**A target effective hole mass among crystals that contain sulfur**

Here we have 15 crystals that contain sulfur, and we want the one whose effective hole mass is 0.51 mₑ, give or take 0.02 mₑ. The effective hole mass of each candidate gets calculated with PBE+D3(BJ) in GPAW, one after the other.

The table below lists the minimum direct gap of each candidate, known from earlier calculations.

| candidate | structure | minimum direct gap (eV) |
|---|---|---|
| Al3Ga5Se6S2 | P3m1 | 1.1 |
| Hf2Se3S | Cm | 0.4 |
| Ga8Te2Se5S | Pm | 0.6 |
| Al2Ga6Te3Se3S2 | Pm | 0.8 |
| ZrSnSe3S | P3m1 | 0.9 |
| W2Se3S | P2_1/m | 1.1 |
| Ga8Te3Se3S2 | Cm | 0.7 |
| ZrHfS4 | P2/m | 0.9 |
| ZrTiSeS5 | Pm | 0.7 |
| Ga2In2TeS3 | Cm | 0.7 |
| ZrHf3Se2S6 | Cm | 0.4 |
| ZnHgS2 | P3m1 | 0.5 |
| W4SeS7 | Cm | 1.4 |
| W4SeS7 | P3m1 | 1.4 |
| MoSeS | C2/m | 1.3 |

So for crystals that contain sulfur, earlier results say the minimum direct gap and the effective hole mass mostly rise together. A larger minimum direct gap tends to mean a larger effective hole mass, and we pick on that basis.

The first candidate is Ga2In2TeS3, and it gives 0.33 mₑ. The result lies below the target. The next candidate therefore has a larger minimum direct gap, namely ZrSnSe3S at 0.9 eV, and gives 0.52 mₑ. So the search is over, since this crystal is the one being looked for.